Here we search 11 crystals of space group R3m that contain phosphorus for a transverse speed of sound of 2.439 km/s, to within 0.040 km/s. Each candidate is calculated in turn with PET-OMat-S, using UPET 0.3.1.

For every candidate, the mean atomic mass is known in advance, as the table shows.

```
candidate,mean atomic mass (u)
In5As2P3,81.69
Ga7Sb3P4,69.80
AlIn4As2P3,72.90
Ga8SbAs2P5,61.52
AlIn4P2N3,59.02
B7Sb2As2P3,40.14
Ga7Sb6P,89.26
In5Sb2As2P,99.84
Ga5AsP4,54.74
Al5Sb4P,65.29
GaIn2As2P5,60.41
```

For crystals of space group R3m that contain phosphorus, earlier data suggest the mean atomic mass and the transverse speed of sound mostly move in opposite directions: a higher mean atomic mass usually means a lower transverse speed of sound. This steers the search.

For the first candidate, GaIn2As2P5, the calculated transverse speed of sound is 2.213 km/s.

That is too low, so a crystal with a lower mean atomic mass is next: Ga5AsP4, whose mean atomic mass is 54.74 u. It gives 3.333 km/s.

Joining the last two results with a straight line suggests a mean atomic mass near 59.27 u. Among those left, AlIn4P2N3 is nearest with 59.02 u. It comes out at 2.455 km/s.

This crystal fits the target, and the search ends here.